### Target in-plane stress of TaWN2 (P3m1) and the corresponding biaxial strain in the (0001) plane

The question is at which biaxial strain in the (0001) plane the in-plane stress of TaWN2 (P3m1) comes to 1.940 GPa, within 0.500 GPa. It was answered by calculations with PBE using VASP. No settings other than -1.6, -0.8, +0.8 and +1.6 % can be used in the calculations.

The calculation at +1.6 %, the first of the series, gave 4.114 GPa. Because more stretching needs more tensile stress, a value that is too high indicates on which side the next setting should lie. Accordingly, +0.8 % was tried, with a result of 2.175 GPa. As this falls within the tolerance, no further settings were examined.